Strain along [001] under uniaxial stress and the transverse strain of CuPt3 (Pmmm)

This section asks one question. What strain along [001] under uniaxial stress gives CuPt3 (Pmmm) a transverse strain of 0.482 %, within 0.090 %? Runs with PBE in VASP settle it. The calculations can be done at -2.4, -1.2, +1.2 and +2.4 % only.

The search begins at -2.4 %, with a result of 0.883 %. The current result is too high. Because a crystal that is stretched in one direction usually shrinks across it, the search turned to -1.2 %, which gave 0.452 %.

This is within the tolerance, and the search ends. Between the runs, the value should equal 0.482 % at about -1.28 %.